At which share of Sc replaced by Ga does the lattice parameter b of Sc2InN3 (P2_1/m) come to 3.1747 Å, within 0.0040 Å? I answered this with calculations using PBEsol in Quantum ESPRESSO 7.5. Only 0, 25, 50 and 75 % can be used as settings.

A first run at 75 % results in 3.1223 Å. The value from the first run, taken at an end of the range, was too low. The settings left to try all lie on the same side of it. Of these, 25 % is next, with a result of 3.1855 Å.

Since the results at 25 % and 75 % bracket the target, the next run was at 50 %, between the two. It yields 3.1659 Å. I could not find a setting within the tolerance. The target of 3.1747 Å falls between the results for the adjacent settings 25 % and 50 %. The nearest result is that of 50 %, 3.1659 Å. Linear interpolation between the two gives an estimate of about 39 % for the target.